The question was which of 12 crystals that contain gallium reaches a Debye temperature of 530.7 K within 10.0 K, and we answered it by calculating one candidate at a time with PBEsol in Quantum ESPRESSO.

Below, each candidate is shown with its known mean atomic mass.

| candidate | mean atomic mass (u) |
|---|---|
| Y2GaN3 (I4/mmm) | 48.3 |
| YScGaN3 (P3m1) | 40.9 |
| Al2GaSb2As (Imm2) | 73.7 |
| Ga2BP3 (I-4m2) | 40.5 |
| AlGaInP3 (P3m1) | 50.7 |
| NbGaO4 (I-4m2) | 37.8 |
| GaBP2 (P3m1) | 35.6 |
| AlGa3In2N6 (P31m) | 45.8 |
| GaAlAs2 (R3m) | 61.6 |
| GaAl3N4 (P-4m2) | 25.8 |
| GaAlSb2 (P3m1) | 85.1 |
| GaBSbP (P3m1) | 58.3 |

In earlier results for crystals that contain gallium, the Debye temperature was mostly lower where the mean atomic mass was higher. The search uses this as a guide. A first calculation for GaAlAs2 yields a Debye temperature of 353.4 K. This is too low, so we turned to a crystal with a lower mean atomic mass: Ga2BP3, whose mean atomic mass is 40.5 u, gives 532.3 K. This is within the tolerance, so the crystal sought has been found after two runs.